The question is at which strain along [1-100] under uniaxial stress the transverse strain of GaAlAs2 (R3m) reaches -0.35 %, within 0.07 %. Calculations with PBE+D3(BJ) in VASP answer it. Calculations are available only at -3, -1.5, +1.5 and +3 %, so the answer must be chosen from these settings.

A first calculation at -1.5 % yields 0.37 %. It is known that a crystal that is stretched in one direction usually shrinks across it. The present value is too high, so the search moves to +1.5 % and obtains -0.35 %. With this result inside the tolerance, the search stops.